The task is to find, among 11 crystals that contain hafnium, a crystal with a mean nearest-neighbour distance of 2.25 Å, to within 0.01 Å. Each candidate is calculated separately with HSE06 in the unnamed code.

For guidance we use the mean atomic mass, which is known for all candidates:

\begin{tabular}{lr}
\hline
candidate & mean atomic mass (u) \\
\hline
CaHfF6 (Fm-3m) & 42 \\
HfW2N (Cmmm) & 140 \\
HfTi2AlN (Cmcm) & 63 \\
HfZnN2 (P3m1) & 68 \\
HfTi2N (Cmmm) & 72 \\
Hf3C2N (I4/mmm) & 96 \\
Hf2Ni (I4/mcm) & 139 \\
Hf2GeN4 (I-42d) & 69 \\
Hf3Nb3B4 (Amm2) & 86 \\
HfMoSi2C4 (P3m1) & 47 \\
ZrHfNb2N4 (P3m1) & 64 \\
\hline
\end{tabular}

For crystals that contain hafnium, earlier results link a higher mean atomic mass to a larger mean nearest-neighbour distance in most cases. The choice of candidates follows this rule.

For Hf2GeN4, the first candidate, the calculation gives 1.92 Å. Since the value is below the target, the next choice is Hf2Ni, whose mean atomic mass is higher at 139 u. The result is 2.70 Å. A straight line through the last two results puts the target at a mean atomic mass of about 99 u. Of those left, Hf3C2N comes nearest (96 u), and it gives 2.29 Å. The last two results, joined by a straight line, point to a mean atomic mass near 92 u. Running Hf3Nb3B4, whose mean atomic mass of 86 u is the nearest among those left, gives 2.25 Å. The search ends with this crystal, which meets the target after four runs.